### Finding the share of Hf replaced by Ti that gives ZrHf3O8 (I-42m) the wanted formation energy

The goal is a formation energy of −3.1673 eV/atom for ZrHf3O8 (I-42m), within 0.0200 eV/atom. We vary the share of Hf replaced by Ti and calculate each setting with MACE-MPA-0 in MACE. Only 0, 33.3, 66.7 and 100 % are available as settings for the runs.

At 33.3 %, the first calculation yields −3.5149 eV/atom.

The value is too low. With only one run we cannot tell the direction, so a second run at 0 % follows and gives −3.6366 eV/atom.

The last step moves the result in the wrong direction. We turn back to 66.7 % and get −3.3870 eV/atom.

The last step goes the right way but not far enough, so we continue to 100 %. It gives −3.1697 eV/atom.

This meets the target of −3.1673 eV/atom within the tolerance, which ends the search after four runs.

For reference, the next table shows each run from this page in the order in which it was made.

| share replaced (%) | formation energy (eV/atom) |
|---|---|
| 33.3 | −3.5149 |
| 0 | −3.6366 |
| 66.7 | −3.3870 |
| 100 | −3.1697 |